Among 8 crystals of space group Cmcm, one with a maximum atomic spin moment of 3.183 μB ± 0.100 μB is to be found. LDA calculations in CP2K 2026.2 are made for one candidate at a time.

Values of mean nearest-neighbour distance, known for each candidate from previous calculations, are summarised in the following table.

```
candidate	mean nearest-neighbour distance (Å)
VCdO3	1.84
MnTe	2.76
CrHSe2	2.11
CrAsO4	1.74
VCrO4	1.74
MnHSe2	2.10
CrPO4	1.60
CrNiO4	1.69
```

For crystals of space group Cmcm, earlier results indicate that the maximum atomic spin moment is mostly larger when the mean nearest-neighbour distance is larger. This trend was applied when selecting candidates.

MnTe is calculated first, and its maximum atomic spin moment comes out as 4.158 μB.

The value lies above the target, and a candidate with a smaller mean nearest-neighbour distance is taken: CrHSe2 (2.11 Å), which gives 3.240 μB.

With this, the sought crystal is found, and no further candidates were calculated.